Among 12 crystals that contain antimony, the search looks for one with a maximum zone-centre phonon frequency without LO shift of 160.15 cm⁻¹, within 10.00 cm⁻¹. Each candidate is calculated separately with PET-OMAD-S in UPET.

The following table lists the mean nearest-neighbour distance for each candidate, taken from earlier calculations.

| candidate | mean nearest-neighbour distance (Å) |
|---|---|
| Al3Sb2P (Imm2) | 2.4727 |
| Ga4Bi2SbP (I-42m) | 2.5092 |
| AlGaSbAs (R3m) | 2.5056 |
| ZrPbSbN (P3m1) | 2.4243 |
| Cs4Sb3Br3 (Cm) | 3.2345 |
| InSbSe2 (I4/mcm) | 2.9092 |
| K4Sb3Br3 (Cm) | 3.0526 |
| AuPdSb8 (C222) | 2.8340 |
| CaAuSb (half-Heusler) | 2.9027 |
| AlGa3SbAs3 (Pmm2) | 2.4873 |
| AlAg6Sb (Pmm2) | 2.8425 |
| Al2InSb2As (Imm2) | 2.6081 |

In crystals that contain antimony, the maximum zone-centre phonon frequency without LO shift is mostly lower when the mean nearest-neighbour distance is larger, as earlier results show. The search uses this trend to pick candidates.

For Al2InSb2As, the first candidate, the result is 331.68 cm⁻¹. The result is too high, so the next candidate has a larger mean nearest-neighbour distance: InSbSe2, with 2.9092 Å. It gives 158.46 cm⁻¹. The value meets the target 160.15 cm⁻¹ within the tolerance, so this crystal is the result of the search.